Target: a mean nearest-neighbour distance of 2.003 Å for GaInAs2 (P-4m2), within 0.020 Å, set by share of As replaced by N. Runs use PBEsol in VASP. The choice of setting is restricted to 0, 25, 50, 75 and 100 %.

A first run at 0 % yields 2.513 Å. The first run used an extreme setting and gave a value that is too high, which leaves settings on one side only. The next is 25 %, giving 2.228 Å. A straight line through the last two runs reaches the target at about 45 %. The nearest available setting, 50 %, gives 2.160 Å. The change went the right way but not far enough. At 75 %, further on, the result is 2.085 Å. The last step went the right way but not far enough, so the next run is at 100 %, further on. It gives 2.014 Å. The result is within the tolerance, so the search stops here, after five runs.